# Density of HfNi4Sn (F-43m) and the biaxial strain in the (001) plane required for a given value

This entry determines, by calculations with PBEsol in VASP, the biaxial strain in the (001) plane that brings the density of HfNi4Sn (F-43m) to 10.998 g/cm³ within 0.020 g/cm³. Only the settings -2, -1, 0, +1 and +2 % may be used for the runs.

At 0 %, the starting point, the result is 11.191 g/cm³. It is known that stretching a crystal usually lowers its density. With the current value too high, the appropriate next setting is therefore +1 %, giving 11.089 g/cm³.

A linear estimate from the last two results places the target near +1.9 %. The closest setting that can be used is +2 %, which yields 10.989 g/cm³. The result meets the target within the tolerance, and the search stops here, after three runs.